Our goal is a crystal with a minimum direct gap of 1.174 eV, allowing 0.080 eV either way. There are 10 crystals that contain gallium to choose from, and each calculation, done with vdW-DF-cx in SIESTA, covers one of them. A relaxation with PBE provided the crystal structures for these calculations.

The candidates and their known mean atomic mass are as follows.

```
candidate   structure  mean atomic mass (u)
GaInO3            R32                 46.51
GaIn2BiO6          R3                 60.43
AlGa5N6          P31m                 38.30
ZnGaTlO4          R3m                 57.64
AlGa2N3            Cc                 34.74
GaPb2SbO6      P4/mmm                 70.19
AlGa2SbAs2      I-4m2                 73.01
Ga3AsP2          P3m1                 57.67
Ga3InN4            Pc                 47.50
ScGaIn2O6          R3                 44.03
```

This trend holds for crystals that contain gallium in earlier results: a higher mean atomic mass mostly comes with a smaller minimum direct gap. It helps us decide which candidate to try. We start with ZnGaTlO4, which gives 0.359 eV. Since the result is too low, ScGaIn2O6 comes next. Its mean atomic mass of 44.03 u is lower. The calculation gives 2.197 eV. A straight line through the last two results puts the target at a mean atomic mass of about 51.61 u. Of the remaining candidates, Ga3InN4 comes nearest (47.50 u), and it gives 0.966 eV. From the last two results, a straight line points to a mean atomic mass of about 46.91 u. Among those left, GaInO3 is closest with 46.51 u. The calculation gives 1.503 eV. At this point the exercise has a clear outcome. Following the rule, the wanted crystal should have a mean atomic mass from 46.51 u to 47.50 u, but no untried candidate lies in that interval. Of the crystals we did compute, Ga3InN4 came nearest, with 0.966 eV. In all, the search took four runs.